Which of 14 crystals of two elements has a maximum atomic spin moment of 3.98 μB, within 0.09 μB? The maximum atomic spin moment is calculated with AM05 in SIESTA for one candidate at a time. Structural relaxation preceded these calculations and was done with PBE.

Listed below is the density of states near the Fermi level of each candidate, taken from earlier calculations.

```
candidate   structure  DOS within 0.2 eV of the Fermi level (states/eV per atom)
FeNi2          I4/mmm                                                        0.9
Mg7Ti           P-6m2                                                        0.7
Ni3Pd      Cu3Au type                                                        1.8
MnGa           P4/mmm                                                        0.5
MnAu2          I4/mmm                                                        0.3
MnSi            P2_13                                                        0.8
FePd           P4/mmm                                                        0.7
VPd3       Cu3Au type                                                        1.2
Co3Cu5          P-6m2                                                        1.3
CoPd3      Cu3Au type                                                        1.7
Ru2Si        P6_3/mmc                                                        1.4
Fe4Co          I4/mmm                                                        0.6
CoRh             R-3m                                                        1.5
FePd             R-3m                                                        1.0
```

Since earlier results for crystals of two elements show a higher density of states near the Fermi level mostly going with a smaller maximum atomic spin moment, the candidates are chosen accordingly.

To begin with, CoRh is calculated and yields 1.83 μB.

Since the result is too low, the next candidate has a lower density of states near the Fermi level. This is Fe4Co, at 0.6 states/eV per atom, and it gives 2.63 μB.

Next, because the value is too low, comes MnAu2, whose density of states near the Fermi level of 0.3 states/eV per atom is lower. Its result is 4.00 μB.

Since this is within the tolerance of the target value, this crystal is the one that was looked for, found after three runs.